# Search over biaxial strain in the (0001) plane for a target c-axis product of resistivity and mean free path in MoB2 (R-3m)

The search described below seeks the biaxial strain in the (0001) plane at which MoB2 (R-3m) has a c-axis product of resistivity and mean free path of 7.149 ×10⁻¹⁶ Ω m², within 0.020 ×10⁻¹⁶ Ω m², with every run done with r2SCAN in the unnamed code. Runs are available at 0, +0.5, +1 and +1.5 % and at no other settings, which means the setting in question can only be one of these.

The search begins at 0 %, where the result is 6.746 ×10⁻¹⁶ Ω m². With the first run placed at an extreme setting and its result too low, the remaining choices all lay on one side of it. The search therefore continued with +1 %, and the result there was 7.035 ×10⁻¹⁶ Ω m².

A linear estimate from the last two results places the target near +1.39 %. The closest setting available is +1.5 %, where the value is 7.148 ×10⁻¹⁶ Ω m². The result is within the tolerance of the target, which concludes the search.